Finding the pressure that gives MoSi2 (I4/mmm) a chosen elastic constant C13

This section searches for the pressure that brings the elastic constant C13 of MoSi2 (I4/mmm) to 126 GPa, to within 2 GPa, using PBEsol calculations in VASP 6.6.1. Runs are possible at 0, 5, 10 and 15 GPa, and not at any setting in between.

Starting at 0 GPa, the calculation gives 96 GPa. The search began at the edge of the available settings, where the result came out too low. This leaves one direction open, and the run with 5 GPa gives 112 GPa.

The last two results, joined by a straight line, reach the target at about 9.4 GPa. A run at 10 GPa, the nearest setting, gives 127 GPa. This is within the tolerance of the target, so the search ends after three runs.